Here 10 crystals of space group Imm2 that contain selenium are searched for a formation energy of −0.60 eV/atom, within 0.03 eV/atom, with one candidate at a time calculated by PET-OMat-S in UPET 0.3.1.

The table below summarises the volume per atom of the candidates, known from earlier calculations.

| candidate | volume per atom (Å³) |
|---|---|
| Hg5Te3Se2 | 34.412 |
| Hg7SeS6 | 27.508 |
| Mg5ZnCdSe7 | 21.152 |
| Mg4CdSe4S | 26.752 |
| MgSn2Pb2Se5 | 27.455 |
| Sb2As2Te4SeS | 27.762 |
| Cd2SnTeSe2 | 26.699 |
| Be4CdSe4S | 18.861 |
| Zn3Te2Se | 27.498 |
| GeBi2Te2Se2 | 32.467 |

For crystals of space group Imm2 that contain selenium, earlier results indicate that the formation energy is mostly higher where the volume per atom is larger. The search uses this as a guide. To begin with, Zn3Te2Se is calculated and yields −0.54 eV/atom. With the result above the target, Mg4CdSe4S is chosen for its smaller volume per atom of 26.752 Å³. It gives −1.14 eV/atom. That is too low, so a crystal with a larger volume per atom comes next: MgSn2Pb2Se5, whose volume per atom is 27.455 Å³. It gives −0.62 eV/atom. The crystal thus meets the target within the tolerance, and the search ended.